### Searching crystals of space group R3m for a target minimum direct gap

The search covers 12 crystals of space group R3m and seeks a minimum direct gap of 1.10 eV, within 0.06 eV. The minimum direct gap of each candidate is calculated separately with PBE in CP2K.

For each candidate, the formation energy is known from earlier calculations and is given below.

```
candidate	formation energy (eV/atom)
InBSbP	0.119
BaTiS3	-1.635
SrZrHfSnO6	-2.912
Nb2MnCoSb2	-0.221
Si7Ge3	0.024
MgSnSeS	-0.798
Al4SbAsP2	-0.445
Mg3PbS4	-1.102
HfSi4C5	-0.148
Ga7AsP6	-0.443
Zr2Si3C5	-0.020
Zn5Se2S3	-0.787
```

Within crystals of space group R3m, earlier results link a higher formation energy to a smaller value of minimum direct gap in most cases. The candidates are chosen accordingly.

Starting with InBSbP, the minimum direct gap is found to be 0.58 eV. The result lies below the target. The search therefore moves to Ga7AsP6, whose formation energy is lower at −0.443 eV/atom, and obtains 1.11 eV. This is the crystal that was looked for, and the search ends.